Tuning the mean nearest-neighbour distance of SrPb3 (Cu3Au type) through the biaxial strain in the (001) plane

My goal was a mean nearest-neighbour distance of 3.5052 Å for SrPb3 (Cu3Au type), within 0.0050 Å, by adjusting the biaxial strain in the (001) plane. I did the calculations in VASP at the r2SCAN level. Of all the settings, only -3, -2, -1 and 0 % are open to me for runs.

I began with 0 %, which gave 3.5417 Å. The last result was too high, and since stretching a crystal usually moves its atoms apart, −2 % was the sensible next setting. That run gave 3.4708 Å.

Following a straight line through the last two results, I expected the target near −1.0 %. So I tried −1 %, the nearest setting, and got 3.5062 Å. This meets the target of 3.5052 Å within the tolerance, and I ended the search after three runs.